Among 11 crystals that contain nitrogen, I look for one whose band gap is 3.9 eV within 0.2 eV. Each candidate gets its own PBE+D3 calculation in CP2K. The geometries come from a prior relaxation carried out with PBE.

I start from the known mean atomic mass of the candidates, listed here.

| candidate | structure | mean atomic mass (u) |
|---|---|---|
| Al4Ga4AsN7 | Pm | 35 |
| Si5GeN8 | Pm | 23 |
| Ge2SiN4 | R3m | 33 |
| GaAl3N4 | P3m1 | 26 |
| B4As3N | Pmm2 | 35 |
| Al6GaAs6N | Imm2 | 50 |
| Al3Ga2InN6 | P3m1 | 35 |
| Mg3N2O8 | P2_1/c | 18 |
| Si3N4 | I-43d | 20 |
| Li16Sb2N8O | R-3 | 18 |
| Al2InN3 | Cm | 35 |

Earlier results for crystals that contain nitrogen show that those with a higher mean atomic mass mostly have a smaller value of band gap. I use this to choose the next candidate.

For Ge2SiN4, the first candidate, the band gap comes out as 1.9 eV. That is too low, so I take a crystal with a lower mean atomic mass next: Si3N4, whose mean atomic mass is 20 u. It gives 4.0 eV. With this crystal the search is complete after two runs.